One of 15 crystals that contain zinc is to be found whose mean nearest-neighbour distance is 2.404 Å, to within 0.040 Å. PBE calculations in CP2K 2026.2 treat one candidate at a time.

Known beforehand is the mean atomic mass of every candidate:

```
candidate    structure  mean atomic mass (u)
MgZnGeO4          C2/m                 32.33
ZnCd2HgSe4        P3m1                100.83
Zn6TeSe3S2          C2                 68.41
Sr2ZnP2           Ibam                 60.51
Zn2Pb2Te3Se       Pmmm                125.87
Zn2Sn2AsP3          C2                 67.00
CaZnGe2O6       P4/mmm                 34.67
ZnNi         CsCl type                 62.04
ZnAl2O4         spinel                 26.19
Zn4SnO5            I-4                 46.02
Zn2SnPCl3       P4/mmm                 55.26
NaZnSb          P4/nmm                 70.04
Zn3Cd2HgS6        P3m1                 67.83
ZnCdSnO4        Pmc2_1                 51.50
ZnSnO3             R-3                 46.42
```

Since earlier results for crystals that contain zinc mostly pair a higher mean atomic mass with a larger mean nearest-neighbour distance, the search is guided by the mean atomic mass. Starting with MgZnGeO4, the calculation gives 1.881 Å. The value falls short of the target, so the choice moves to a higher mean atomic mass. Zn6TeSe3S2 (68.41 u) gives 2.427 Å. This is the crystal sought, and the search stops here after two runs.